Matching a required Fermi velocity within a set of crystals that contain aluminium

Out of 15 crystals that contain aluminium, the search looks for one with a Fermi velocity of 3.5 ×10⁵ m/s ± 0.3 ×10⁵ m/s. Each candidate is calculated in turn with RPBE in GPAW. Earlier calculations give the following values of volume per atom for the candidates.

| candidate | structure | volume per atom (Å³) |
|---|---|---|
| AlFe | CsCl type | 12.3 |
| AlSb | P4/mmm | 22.9 |
| Al2Ni | Immm | 13.8 |
| LiAl3 | I4/mmm | 16.8 |
| Al2Pt | antifluorite | 17.9 |
| TiAlCoMo | F-43m | 14.9 |
| AlCo | CsCl type | 11.9 |
| TaAl3 | I4/mmm | 16.3 |
| LiAl2 | fluorite | 18.4 |
| AlP | rock salt | 16.6 |
| AlFe3 | Fm-3m | 12.3 |
| AlRu | CsCl type | 13.8 |
| AlAs | rock salt | 19.1 |
| AlNi | CsCl type | 12.4 |
| Al2Rh | P4/mmm | 17.4 |

In earlier results for crystals that contain aluminium, the Fermi velocity was mostly higher when the volume per atom was larger. This tendency is used to select among the candidates.

For TiAlCoMo, the first crystal calculated, the Fermi velocity is 2.5 ×10⁵ m/s. Too low, so the search moves to a larger volume per atom. TaAl3, with 16.3 Å³, gives 3.4 ×10⁵ m/s. This value lies within the tolerance, which identifies the crystal sought. The search stops after two runs.